Problem: at which strain along the line at right angles to a shortest lattice vector under uniaxial stress does the electron affinity of InSe (single layer) reach 4.58 eV, within 0.01 eV? We answer this with PBE calculations in VASP 6.6.1. Calculations are available only at the following settings: -1.6, -0.8, 0, +0.8 and +1.6 %.

Starting at 0 %, the calculation yields 4.55 eV.
This is too low. With one point we cannot tell which way to go, so a second run is made at +1.6 %. It gives 4.62 eV.
Drawing a straight line through the last two points gives an estimate of about +0.69 %. We run the nearest setting, +0.8 %, and get 4.58 eV.
Here the result meets the target within the tolerance, and the search is complete after three runs.